# Lattice parameter a of SiGe3O8 (C2/m) as a function of share of Ge replaced by Sn

WC calculations in SIESTA locate the share of Ge replaced by Sn that gives SiGe3O8 (C2/m) a lattice parameter a of 8.7427 Å, within 0.0200 Å. We can run calculations only at 0, 33.3, 66.7 and 100 %.

We start at 33.3 % and obtain 8.8507 Å. Too high. Since one point does not fix the direction, a second run at 66.7 % follows and yields 8.8893 Å. The last step goes the wrong way, so the next run moves to the other side, 0 %. It gives 8.7368 Å. This is close enough to 8.7427 Å to meet the tolerance, so no further runs follow. Interpolating the results gives about 1.7 % for exactly 8.7427 Å.